It is to be determined at which share of Si replaced by Ge a mean nearest-neighbour distance of 1.9014 Å ± 0.0040 Å is obtained for SiC (zinc blende). LDA calculations are run in Quantum ESPRESSO for this. The runs are restricted to 0, 25, 50, 75 and 100 %.

A first run at 25 % gives 1.8868 Å.

The value is too low. Since the direction is not yet known, 50 % is tried next, and 1.9003 Å is obtained.

With 1.9003 Å at 50 %, the target is reached. The search took two runs.